Screening crystals of space group Cm by maximum zone-centre phonon frequency without LO shift

We look for a maximum zone-centre phonon frequency without LO shift of 274.09 cm⁻¹, within 10.00 cm⁻¹, among 10 crystals of space group Cm. The candidates are calculated one after the other with PET-OMat-S, run in UPET. Before we begin, it helps to see what is known. Earlier calculations give the following mean nearest-neighbour distances for the candidates.

```
candidate    mean nearest-neighbour distance (Å)
In4Te2SeS                                 2.8427
NbW3Si7Ge                                 2.6359
Mg3CdO4                                   2.0217
CdCu2SnSe3S                               2.4168
Ge2BiSbTe5                                2.8447
Ni3Au2Sn2                                 2.5492
YSc2InN4                                  2.2779
Li4SiGeSe6                                2.3885
CdCu4O5                                   1.9813
TaW5N6                                    2.1994
```

Among crystals of space group Cm, a larger mean nearest-neighbour distance has mostly gone with a lower maximum zone-centre phonon frequency without LO shift in earlier results. This helps us decide which candidate to try. We start the search with NbW3Si7Ge and obtain 412.86 cm⁻¹. We are above the target, so the next crystal should have a larger mean nearest-neighbour distance. Ge2BiSbTe5 fits, with 2.8447 Å, and gives 165.80 cm⁻¹. Drawing a straight line through the last two results, we expect the target near a mean nearest-neighbour distance of 2.7532 Å. The closest remaining candidate is In4Te2SeS at 2.8427 Å, and it gives 274.63 cm⁻¹. This is within the tolerance of the target, so this crystal is the one we were looking for.